Which of 9 crystals of space group P4/mmm that contain oxygen has a mean nearest-neighbour distance of 2.1278 Å, within 0.0080 Å? The mean nearest-neighbour distance is calculated for one candidate at a time. The calculations use PET-MAD-S 1.6 in UPET.

Each candidate comes with a known mean atomic mass. The values are listed here.

```
candidate,mean atomic mass (u)
SrPdO2,56.5
TiPbTeO2,82.9
TiPbSeO2,73.2
Sr2VInO6,43.7
Ba2TiSnO6,53.7
NbGaPb2O6,67.3
La3Ti2AlO9,45.6
TiPbSO2,63.8
Re3MoO12,52.9
```

Earlier results for crystals of space group P4/mmm that contain oxygen show a trend. Those with a higher mean atomic mass mostly have a larger mean nearest-neighbour distance. This guides the choice.

First comes SrPdO2. Its result is 2.1846 Å. This lies above the target. A lower mean atomic mass should help. Re3MoO12 is taken next, with a mean atomic mass of 52.9 u. The result is 1.8654 Å. A linear estimate from the last two results gives a mean atomic mass of about 55.9 u. Ba2TiSnO6 is nearest among those left. Its mean atomic mass is 53.7 u, and it gives 2.1691 Å. Consider where the search now stands. Judging by the results and the search rule, the wanted mean atomic mass lies between 52.9 u and 53.7 u. Every candidate still untried falls outside this interval. The best result so far is that of Ba2TiSnO6. It reached 2.1691 Å. The search therefore closes without a match.